We calculate the minimum direct gap of 12 crystals of three elements one after another, with LDA in CP2K 2026.2, until one lands within 0.1 eV of 0.4 eV. All structures were relaxed with r2SCAN before these calculations.

The following list shows the mean atomic mass, known for all candidates.

```
candidate,structure,mean atomic mass (u)
MgZn2Se3,P3m1,65.3
CaCdO2,P4/nmm,46.1
MgHgTe2,R3m,120.0
TiGeO4,P-42_1m,30.7
Mg6Te5Se,Cmmm,71.9
Sc5Al3N8,R-3m,26.1
Na3AlP2,Ibam,26.3
Ga2InP3,Cmc2_1,57.9
Al4As3P,R3m,45.5
Mg2PCl,P-6m2,28.8
Sc5AlN6,R32,28.0
GaTlTe2,I4/mcm,132.3
```

Earlier results for crystals of three elements show a trend: as the mean atomic mass grows, the minimum direct gap mostly falls. This trend steers the choice of the next candidate.

For Sc5AlN6, the first candidate, the calculation gives 1.6 eV. That is too high, so the next candidate has a higher mean atomic mass: MgHgTe2, at 120.0 u. It gives 0.2 eV. The result stays under the target. The next candidate, Mg6Te5Se, has a lower mean atomic mass (71.9 u) and gives 0.4 eV. The value falls within the tolerance, which makes this the crystal the search looks for.